**Matching a wanted minimum direct gap across crystals that contain germanium**

The task: find one of 12 crystals that contain germanium whose minimum direct gap is 1.86 eV, within 0.10 eV. We calculate candidates one by one with PBE in CP2K 2026.2. PBEsol provides the relaxed structures. The calculations here start from them. The table gives the known mean atomic mass of each candidate.

| candidate | mean atomic mass (u) |
|---|---|
| SiGe4 (R-3m) | 63.72 |
| Al2Ga2GeO8 (C2/m) | 30.31 |
| Li2GeO3 (Cmc2_1) | 22.42 |
| Si3Ge3Sn2 (Cm) | 67.45 |
| Ge4Sn2Te3Se3 (Cm) | 95.64 |
| SiGe (Imm2) | 50.36 |
| ZrGeO4 (I4_1/a) | 37.98 |
| ZrTiGe2O6 (Fm-3m) | 38.03 |
| Zr2GeSnO8 (P-4m2) | 41.81 |
| SiGe9 (R3m) | 68.18 |
| NbGe2SbO6 (Amm2) | 45.59 |
| MgGeN2 (P3m1) | 31.24 |

The choice follows a trend from earlier results for crystals that contain germanium: a higher mean atomic mass mostly comes with a smaller minimum direct gap.

1. First we calculate Ge4Sn2Te3Se3. We get 0.24 eV.
2. The result lies below the target. The next candidate needs a lower mean atomic mass. We take Si3Ge3Sn2 (67.45 u) and get 0.21 eV.
3. Against expectation, Si3Ge3Sn2 takes us further from the target. Other factors besides the mean atomic mass matter. We keep searching. We need a higher value, so we move to a lower mean atomic mass. NbGe2SbO6 has 45.59 u and gives 1.83 eV.

Target met: NbGe2SbO6 yields 1.83 eV. This takes three runs.